This search targets a minimum direct gap of 4.071 eV (within 0.005 eV) for LuScTa2O8 (P2) by varying the strain along [001] under uniaxial stress. All runs use PBE in GPAW 26.7.0. Calculations were feasible at -1.5, 0, +1.5 and +3 % and at no other setting.

I start at 0 % and obtain 4.045 eV. Since the result is too low and one run does not indicate the direction, I add a run at +1.5 %, which gives 4.012 eV. From a linear estimate based on the last two runs, I expect the target near -1.2 %. I run the closest available setting, -1.5 %, and obtain 4.074 eV. This matches the target of 4.071 eV within the tolerance, so I stopped the search after three runs.